The target is an electron affinity of 3.908 eV ± 0.070 eV. Among 10 films with (110) faces, candidates are calculated one by one using WC (SIESTA 5.4.2). All structures had been relaxed with PBEsol prior to these calculations.

Earlier calculations give the band gap of each candidate:

```
candidate	crystal structure	film	band gap (eV)
SiC(110)	zinc blende	7.7 Å, H-capped	1.970
SiGe(110)	zinc blende	9.8 Å, H-capped	1.073
TiRhAs(110)	–	8 Å, As at the surface	0.167
GaCuTe2(110)	I-42d	6.4 Å	0.268
AlAs(110)	zinc blende	6.0 Å	0.220
Mg3Zn2O5(110)	I4/mmm	8.5 Å	2.076
Ge3Sn(110)	C2/m	11.9 Å, H-capped	0.473
Sc3In2N5(110)	C2/m	9.1 Å	0.749
ScPdSb(110)	half-Heusler	4.4 Å	0.596
LaTaN2O(110)	Fmmm	11.2 Å	1.149
```

Among films with (110) faces, previous calculations indicate that those with a larger band gap mostly have a smaller electron affinity, which is used to select the next candidate.

For GaCuTe2(110), the first candidate, the calculated electron affinity is 4.596 eV. This is above the target, so the next candidate has a larger band gap: Sc3In2N5(110), with a band gap of 0.749 eV. It gives 2.970 eV. A linear estimate in band gap gives about 0.472 eV. The best match left is Ge3Sn(110) (0.473 eV), with 3.859 eV. This is the crystal that was sought, and the search ends.